I looked for a crystal with a minimum direct gap of 0.53 eV, within 0.10 eV, among 9 crystals of two elements, working through them one at a time with r2SCAN in the unnamed code. Before these calculations, the structures were relaxed with PBEsol. Below is a table of the candidates with their mean atomic mass, known in advance.

| candidate | structure | mean atomic mass (u) |
|---|---|---|
| CaF2 | P4/mmm | 26.02 |
| Cd3Se4 | C2/m | 93.30 |
| SnO2 | rutile | 50.24 |
| GaN | zinc blende | 41.87 |
| ZnS | P6_3mc | 48.72 |
| HfO2 | P2_1/c | 70.16 |
| GaCl2 | Pnna | 46.87 |
| SiC | P3m1 | 20.05 |
| In7Te10 | R32 | 122.34 |

Since earlier results for crystals of two elements show that a higher mean atomic mass mostly comes with a smaller minimum direct gap, I let this guide the choice.

The search began with GaCl2, at 3.91 eV. To bring the value down, the next candidate needed a higher mean atomic mass, so I took Cd3Se4 (93.30 u), which gave 0.57 eV. That matches 0.53 eV, so this crystal is the one the search was after.